We have 9 crystals that contain germanium and want the one whose Debye temperature is 699.9 K, give or take 20.0 K. Each candidate is calculated separately with SevenNet-0 in SevenNet.

For each candidate the mean atomic mass is already available:

```
candidate,mean atomic mass (u)
Y2SiGeO7 (Cm),36
TiGeO3 (cubic perovskite),34
ZrHfTiGeO8 (I-4),43
NiPtSiGe (Pmn2_1),89
Si3Ge3SnC (Cm),54
Al4GeO8 (C2/m),24
ZrHfGe2O6 (R3m),51
Si3GeN4O2 (P1),24
Hf3Ge3N8 (R3),62
```

Among crystals that contain germanium, a higher mean atomic mass has mostly gone together with a lower Debye temperature in earlier results, and we can use that to pick candidates.

1. First up is Hf3Ge3N8, with a Debye temperature of 324.8 K.
2. The result is below the target, so I moved to a crystal with a lower mean atomic mass, namely Si3GeN4O2 (24 u). That gives 698.8 K.

So this crystal is the one, found after two runs.